Tuning the mean nearest-neighbour distance of AlCuO2 (R-3m) by varying the strain along [0001] under uniaxial stress

The task is to find the strain along [0001] under uniaxial stress at which AlCuO2 (R-3m) has a mean nearest-neighbour distance of 1.879 Å, within 0.003 Å. The calculations are carried out with LDA in SIESTA 5.4.2. Calculations are possible at -2, -1, 0, +1 and +2 %, but not at any setting in between.

A first run at 0 % yields 1.851 Å. At this stage the value is too low. We know that stretching a crystal usually moves its atoms apart, so we move to +1 % and obtain 1.864 Å.

A straight line through the last two runs reaches the target at about +2.2 %. The nearest available setting is +2 %, which gives 1.877 Å. This is within the tolerance, so the search stops here.